# A target effective electron mass among crystals of the CdI2 type

Among 8 crystals of the CdI2 type, we look for one with an effective electron mass of 0.38 mₑ, to within 0.01 mₑ. Calculations use r2SCAN+D3(BJ) in GPAW, one candidate per run.

We start from the minimum direct gap of each candidate, known from earlier calculations:

| candidate | minimum direct gap (eV) |
|---|---|
| MgCl2 | 6.42 |
| ZrS2 | 1.79 |
| HfS2 | 2.22 |
| PtO2 | 2.32 |
| PbI2 | 2.63 |
| MgI2 | 4.58 |
| HfSe2 | 1.76 |
| SnS2 | 2.25 |

Earlier results for crystals of the CdI2 type point to a trend. A larger minimum direct gap mostly comes with a smaller effective electron mass, so we pick candidates accordingly.

For ZrS2, the first crystal calculated, the effective electron mass is 0.67 mₑ. That result is too high, so a crystal with a larger minimum direct gap comes next: MgI2, whose minimum direct gap is 4.58 eV. It gives 0.48 mₑ. A straight line through the last two results puts the target at a minimum direct gap of about 6.05 eV. Of the remaining candidates, MgCl2 comes closest, with 6.42 eV, and gives 0.38 mₑ. The value is within the tolerance, so the search ends with this crystal after three runs.